Finding the pressure that gives Al4C3 (R-3m) a desired heat capacity at 300 K

Calculations with PBEsol in VASP 6.6.1 are used to determine the pressure at which Al4C3 (R-3m) reaches a heat capacity at 300 K of 16.06 J/(K·mol of atoms), allowing a deviation of 0.08 J/(K·mol of atoms). Calculations are available only at 0, 5, 10, 15 and 20 GPa, so the answer can be given only in terms of these settings.

A first calculation at 5 GPa gives a value of 16.30 J/(K·mol of atoms). With the value too high and only one point available, it is unclear which way the setting should move, so a further run is made at 15 GPa, where the result is 15.59 J/(K·mol of atoms). A linear estimate based on the last two runs puts the target near 8.4 GPa. Since the closest setting available is 10 GPa, the run is made there, with a result of 15.92 J/(K·mol of atoms). At this point the search stops without success. The results for 5 GPa and 10 GPa enclose the target of 16.06 J/(K·mol of atoms), yet these neighbouring settings both miss the tolerance. Of the two, 10 GPa comes closest with 15.92 J/(K·mol of atoms), and a linear estimate between them puts the target at approximately 8.2 GPa.